The question here is at which share of Se replaced by Te the density of In2SeS (R3m) reaches 5.16 g/cm³, within 0.01 g/cm³. We answer it with PBE+D3(BJ) calculations in GPAW. We can run the calculation at 0, 33.3, 66.7 and 100 %, and at no other setting.

The search begins at 0 %, with a result of 5.14 g/cm³. Because the first run already sat at the end of the range and came out too low, every remaining setting lies on one side of it. We therefore continued with 33.3 % and obtained 5.20 g/cm³. No setting reaches the target of 5.16 g/cm³ within the tolerance. The neighbouring settings 0 % and 33.3 % give results on either side of it, but neither is close enough. The closest is 0 %, with 5.14 g/cm³. A straight line between the two results reaches the target at about 11 %.